We are looking for a crystal among 12 crystals of space group C2/c whose band gap is 2.2 eV, give or take 0.2 eV. Each candidate is calculated separately with PBE0@PBE in GPAW. Before running these calculations, we relaxed all structures with PBEsol. The table below lists the mean atomic mass of each candidate, which is already known.

| candidate | mean atomic mass (u) |
|---|---|
| KAgGeO3 | 45 |
| CsReN2F2 | 64 |
| Cd2P3Cl | 59 |
| SiO2 | 20 |
| YNbO4 | 41 |
| In2O3 | 56 |
| K2Sn2Se5 | 79 |
| LaTaO4 | 64 |
| LiMgBO3 | 15 |
| Ba2CdO3 | 73 |
| YTaO4 | 56 |
| Ga2O3 | 37 |

We can use a trend from earlier results here. For crystals of space group C2/c, those with a higher mean atomic mass mostly have a smaller band gap.

1. First we calculate LiMgBO3 and get 7.3 eV.
2. Since the result is too high, the next candidate should have a higher mean atomic mass. We take CsReN2F2 (64 u) and get 2.6 eV.
3. To bring the result down, we choose Ba2CdO3, whose mean atomic mass of 73 u is higher. Its result is 4.3 eV.
4. The result for Ba2CdO3 breaks the rule of thumb, a reminder that the mean atomic mass is not the only factor. The search continues. To bring the result down, we choose K2Sn2Se5, whose mean atomic mass of 79 u is higher. Its result is 2.3 eV.

That matches the target within the tolerance, and the search ends with this crystal.